At which share of Ga replaced by In does the lattice parameter c of AlGa5N6 (P31m) reach 5.15 Å, within 0.02 Å? This is answered with PET-OMAD-S calculations in UPET 0.3.1. Calculations can be carried out only at the following settings: 0, 20, 60, 80 and 100 %.

At 80 %, the first run gives 5.49 Å.

The result lies above the target, but one run cannot tell which way to move. At 60 %, the second run gives 5.40 Å.

Drawing a straight line through the last two results points to about 4 %. At 0 %, the nearest setting available, the result is 5.16 Å.

The search is complete, since this value is within the tolerance.